## Biaxial strain in the (100) plane needed for the target strain normal to the plane of BaSrZrNbO6 (P4mm)

We look for the biaxial strain in the (100) plane at which BaSrZrNbO6 (P4mm) has a strain normal to the plane of 0.7 %, within 0.1 %. All runs use PBE in VASP 6.6.1. Only the settings -2.4, -1.2, +1.2 and +2.4 % are available for runs.

The first result, at +1.2 %, is -0.7 %.

The value so far is too low. Since a crystal that is stretched in a plane usually gets thinner across it, the next run used -2.4 %, which gave 1.5 %.

A straight line through the last two results meets the target at about -1.1 %, so we run at the nearest available setting, -1.2 %, and get 0.7 %.

This is within tolerance of the target, so the search ends.

The runs described above are collected below in the order they were carried out.

```
strain (%),normal strain (%)
1.2,-0.7
-2.4,1.5
-1.2,0.7
```